A search over crystals that contain silicon for a chosen band gap

Our goal is a crystal with a band gap of 1.31 eV, within 0.10 eV, among 12 crystals that contain silicon. With GFN1-xTB in tblite 0.8.0, we calculate one candidate at a time until we find one. Earlier calculations already give the mean nearest-neighbour distance for each candidate, as listed in the following table.

\begin{tabular}{lr}
\hline
candidate & mean nearest-neighbour distance (Å) \\
\hline
TaSi4Ge5 (Cm) & 2.4356 \\
Si7GeC8 (P3m1) & 1.9403 \\
Si5Ge6Sn (C2) & 2.4658 \\
Si3Ge2SnC2 (Pm) & 2.0838 \\
SiGe (Pmm2) & 2.4534 \\
SiGe3 (P-3m1) & 2.4843 \\
HfSi4PbN8 (Pm) & 1.7905 \\
Si2Ge5Sn (P-42m) & 2.4887 \\
Si5SnC6 (R3) & 1.9315 \\
TiSi3C4 (P-4m2) & 1.9203 \\
HfSi4C5 (Imm2) & 1.9413 \\
Si5Ge (I-4m2) & 2.4294 \\
\hline
\end{tabular}

We can guide the search with a trend seen in earlier results for crystals that contain silicon: where the mean nearest-neighbour distance is larger, the band gap is mostly smaller.

The calculation for TiSi3C4, our first candidate, yields 0.76 eV. That falls short of the target, so we move to HfSi4PbN8, which has a smaller mean nearest-neighbour distance of 1.7905 Å. The calculation gives 1.28 eV. This crystal is therefore the one we were looking for, and the search ends here.